Among 12 crystals that contain chromium, one with a formation energy within 0.10 eV/atom of -2.82 eV/atom is sought. Calculations are performed with r2SCAN in the unnamed code for a single candidate at a time.

The candidates and their mean nearest-neighbour distance, as known from earlier calculations, are given in the table below.

```
candidate	mean nearest-neighbour distance (Å)
CaCrO4 (I4_1/amd)	1.7631
CrWSbO (P4/nmm)	2.3629
Zr2Cr2ReW (C2/m)	2.7294
Cr2Ga (I4/mmm)	2.4468
NbCr2 (cubic Laves)	2.5850
ScCrO3 (R3c)	1.9919
Sr2CrMoO6 (Fm-3m)	2.1134
TaNbCr4 (P6_3mc)	2.5526
Cr2Pd3Pt3 (Fmmm)	2.7482
TaCrO4 (I4_1md)	1.9496
Na3CrCl6 (P-31c)	2.4859
CrRu3N4 (P-6m2)	2.0396
```

For crystals that contain chromium, earlier results indicate that the formation energy is mostly higher where the mean nearest-neighbour distance is larger. This trend is used to choose the next candidate.

For ScCrO3, the first candidate, the formation energy comes out as -3.12 eV/atom. The value is below the target. A larger mean nearest-neighbour distance is therefore sought, and Sr2CrMoO6 (2.1134 Å) is calculated next, giving -2.78 eV/atom. This result matches the target within the tolerance, so the crystal is the one being looked for. The search required two runs.